We sought the pressure at which the lattice parameter a of GaAu4Pb (R3) reaches 5.3561 Å, within 0.0100 Å, using PBEsol calculations in VASP 6.6.1. Runs can be carried out only at 0, 3, 6 and 12 GPa, with no intermediate settings.

Starting at 3 GPa, we obtain 5.4073 Å.

With the current value too high, the choice of the next setting follows from the fact that pressure usually shortens the lattice parameters. Accordingly, 6 GPa is calculated next and yields 5.3578 Å.

This agrees with the target of 5.3561 Å within the tolerance, and the search therefore ends here.